For Nb2O5 (C2/m), which strain along [001] under uniaxial stress gives a density of 4.464 g/cm³, within 0.005 g/cm³? We answer this with calculations in SIESTA 5.4.2, using PBEsol. The choice of settings is limited to -1.2, 0, +1.2 and +2.4 %, and no further values can be calculated.

We begin at 0 %, which gives 4.527 g/cm³. So far the result is too high. Given that stretching a crystal usually lowers its density, the setting on the side indicated is +2.4 %, and it yields 4.461 g/cm³. The result falls within the tolerance, so no further runs are needed. In all, two runs were made. To reach 4.464 g/cm³ exactly, interpolation between the runs suggests a setting of about +2.29 %.